The aim is to find the pressure at which the lattice parameter a of MgCl2 (R-3m) reaches 3.52 Å, to within 0.01 Å. This is answered with PBE+D3(BJ) calculations in VASP. Only the settings 0, 1, 2 and 4 GPa are available for these runs.

Starting at 0 GPa yields 3.62 Å.

The value so far is too high. Since pressure usually shortens the lattice parameters, the next setting lies on the side this indicates, and 2 GPa gives 3.57 Å.

On a linear estimate from the two most recent runs, the target lies near 4.0 GPa. A run at 4 GPa, the nearest available setting, gives 3.52 Å.

The search therefore stops at 4 GPa, where the value of 3.52 Å meets the target of 3.52 Å. In all, three runs were needed.